# A screen of crystals that contain sodium for a target mean nearest-neighbour distance

Candidates are calculated one after another until one has a mean nearest-neighbour distance of 2.65 Å, within 0.06 Å. The pool holds 17 crystals that contain sodium. The method is MACE-MPA-0+D3(BJ) in MACE.

The table gives the known mean atomic mass for every candidate.

```
candidate,structure,mean atomic mass (u)
NaSrIn3P4,P-43m,64.33
Na3LiC4,Pmm2,15.49
NaNbO3,R3m,32.78
BaNa2MgPNO8,P3,27.18
Na2CO3,C2/m,17.66
BaNaZrBiO6,P4/nmm,55.65
Na2ScH4ClO4,P4/nmm,16.20
NaLiTa2O6,R32,48.78
NaHf2BiO6,P4mm,68.49
Na2MgSn,P6_3/mmc,47.25
Na2ZnSnO4,C222_1,36.76
NaRhO2,R-3m,39.47
NaTlSe2,R-3m,96.33
Na2ZnSiO4,C222_1,25.43
NaN3,R-3m,16.25
NaBiS2,R-3m,74.02
Na3Sb,P6_3/mmc,47.68
```

The choice of candidate follows a rule for crystals that contain sodium. In earlier results, a higher mean atomic mass mostly came with a larger mean nearest-neighbour distance.

For Na2ZnSnO4, the first candidate, the mean nearest-neighbour distance is 2.04 Å. The value is too low. The search moves to a higher mean atomic mass. For NaSrIn3P4, with 64.33 u, the result is 2.64 Å. The crystal matches the target within the tolerance. No further candidates are needed.